The question is which of 8 crystals that contain bismuth has an effective electron mass of 1.660 mₑ, within 0.060 mₑ. I calculate the effective electron mass for one candidate at a time with revPBE in GPAW. I took the crystal structures from a previous relaxation with PBE.

The table below lists the band gap of each candidate, taken from earlier calculations.

| candidate | structure | band gap (eV) |
|---|---|---|
| Sc2AlBiO6 | R-3 | 2.89 |
| Zr2Rh2BiSb | R3m | 1.06 |
| CdBi2S4 | I-42d | 1.05 |
| TaCd2BiO6 | R-3 | 2.03 |
| Cs2TlBiBr6 | Fm-3m | 1.77 |
| Li2NbBiO6 | R3 | 1.41 |
| LaScAlBiO6 | R3 | 2.46 |
| BiSbSe3 | Cc | 0.74 |

Among crystals that contain bismuth, a larger band gap has mostly gone with a larger effective electron mass in earlier results. I let this guide my choice. Run 1: BiSbSe3, with an effective electron mass of 0.250 mₑ. Too low. The next candidate has a larger band gap: TaCd2BiO6 (2.03 eV). The result is 0.450 mₑ. Since the result falls short of the target, I choose Sc2AlBiO6, with a larger band gap of 2.89 eV. It yields 1.645 mₑ. That matches the target of 1.660 mₑ within the tolerance, and I stop after three runs.